Which of these 13 crystals that contain iron reaches a net spin moment per atom of 1.24 μB, to within 0.06 μB? Candidates were calculated one by one, PBE in VASP.

Earlier calculations give the following volumes per atom for the candidates:

| candidate | volume per atom (Å³) |
|---|---|
| Fe3NiSb12 (R-3) | 24.03 |
| Fe2CuSb (I-42m) | 15.12 |
| Lu5Fe2B2C5 (Cmmm) | 13.33 |
| YTiFe11C (Imm2) | 12.47 |
| NbFe (CsCl type) | 14.41 |
| YZn2Fe2Ni (P6/mmm) | 15.45 |
| Fe2CoPd (P-6m2) | 12.70 |
| Fe2CoCu (P2/m) | 11.59 |
| Fe6BC (Pmc2_1) | 9.59 |
| Fe8Pt4SiSn4 (I4/m) | 15.34 |
| SrFe9Ge4 (I4/mcm) | 14.09 |
| CaGa4Fe (Pmma) | 17.85 |
| Sc4Mn3Fe5 (P6_3/mmc) | 13.96 |

Earlier results for crystals that contain iron show that those with a larger volume per atom mostly have a smaller net spin moment per atom. That guides the choice here. I started with YTiFe11C. Result: 1.53 μB. That is above target. Next is SrFe9Ge4, with a larger volume per atom of 14.09 Å³. Result: 1.27 μB. That is close enough to 1.24 μB to be within the tolerance, so this crystal is the one sought.